Finding the biaxial strain in the (001) plane at which Ti7NiSi8 (Cm) reaches a target volume per atom

The volume per atom of Ti7NiSi8 (Cm) depends on the biaxial strain in the (001) plane. Runs with PBE in Quantum ESPRESSO are used to find where it comes to 14.75 Å³, within 0.03 Å³. Runs can only be done at -4.5, -3, -1.5 and 0 %. Nothing in between is available.

A first run at −1.5 % gives a value of 14.58 Å³.

We know that stretching a crystal usually gives it more volume. With the value so far too low, the next setting to try is 0 %. It gives 14.73 Å³.

This meets the tolerance, which ends the search after two runs.